Finding the thickness of a film with (110) faces that gives CuI (zinc blende) a chosen band gap

Task: find the thickness of a film with (110) faces that brings the band gap of CuI (zinc blende) to 1.433 eV. The result may deviate by 0.020 eV. We compute with PBE in GPAW 26.7.0. Before these calculations, the structures had been relaxed with r2SCAN. Only the following settings can be computed: 6.3, 10.6, 14.8 and 19 Å.

At 14.8 Å, the first run yields 1.273 eV. The value lies below the target. The direction is not yet known. So we try 19 Å, which gives 1.171 eV. The value moved away from the target. So we switch sides and run at 10.6 Å. The result is 1.421 eV. The target of 1.433 eV is met within the tolerance. The search stops here.